Among 9 crystals of space group R3m, one is to be found whose minimum direct gap equals 1.0 eV within a tolerance of 0.1 eV. The candidates are calculated one after another, with WC in SIESTA. All structures used here had been relaxed beforehand, with PBEsol. Values of mean atomic mass, already available for all candidates, are listed here.

| candidate | mean atomic mass (u) |
|---|---|
| MgAlInO4 | 32.9 |
| Sc2O3 | 27.6 |
| Li3AgPCl | 32.5 |
| MgCd4Te2Se3 | 96.6 |
| Al4AsP3 | 34.5 |
| YSc3InN5 | 40.9 |
| Y2ScInN4 | 49.2 |
| Zn4CdSe5 | 76.9 |
| Y2CoAgSb2 | 98.0 |

For crystals of space group R3m, earlier results indicate that the minimum direct gap is mostly smaller where the mean atomic mass is higher. This trend is used in choosing the next candidate.

The first candidate chosen is MgCd4Te2Se3. Its minimum direct gap is calculated as 0.4 eV. A value below the target calls for a crystal with a lower mean atomic mass. The choice falls on Zn4CdSe5 (76.9 u), which yields 1.0 eV. Since the target of 1.0 eV is met within the tolerance, this crystal is taken as the answer.